## Finding the pressure that gives HgCdSe2 (P-4m2) a chosen lattice parameter a

In this example we search for a value of the pressure. At that value, the lattice parameter a of HgCdSe2 (P-4m2) should be 4.1995 Å, give or take 0.0040 Å. We use Stillinger-Weber in LAMMPS for every run. Keep in mind that only a few settings are available. They are 0, 1, 2, 3 and 4 GPa.

At 0 GPa, the first calculation yields 4.2880 Å. The current value is too high. Here the physics helps, since pressure usually shortens the lattice parameters. The next setting is therefore 1 GPa. It gives 4.2616 Å. Draw a straight line through the last two runs. It reaches the target at about 3.4 GPa. The nearest available setting is 3 GPa, which gives 4.2132 Å. A straight line through the two latest points crosses the target at roughly 3.6 GPa. So we go to 4 GPa, the nearest setting. This gives 4.1909 Å. Look at 3 GPa and 4 GPa. No other setting lies between them. The target of 4.1995 Å falls between their results. But both results miss the tolerance. So the search ends with 4 GPa as the closest, at 4.1909 Å. Drawing a straight line between the two results gives about 3.6 GPa.